### Which biaxial strain in the (001) plane brings CaF2 (rutile) to the target maximum zone-centre phonon frequency without LO shift?

Here we search for the biaxial strain in the (001) plane at which the maximum zone-centre phonon frequency without LO shift of CaF2 (rutile) equals 396.3 cm⁻¹ to within 2.0 cm⁻¹, using PBE in Quantum ESPRESSO. We can only run the calculation at 0, +1.2, +2.4 and +3.6 %.

To begin with, we calculate at 0 % and get 412.9 cm⁻¹.

A first run at the outermost setting gave a value that was too high. The only way to go from there is toward the other end, so we tried +2.4 % next and got 391.4 cm⁻¹.

The runs at 0 % and +2.4 % fall on either side of the target, so we go to +1.2 % in between and obtain 401.9 cm⁻¹.

Neither +1.2 % nor +2.4 % gets within the tolerance of the target, although 396.3 cm⁻¹ sits between their results and the two settings are neighbours. The closer result belongs to +2.4 %, at 391.4 cm⁻¹. Drawing a straight line between the two results, the target would be reached at about +1.8 %.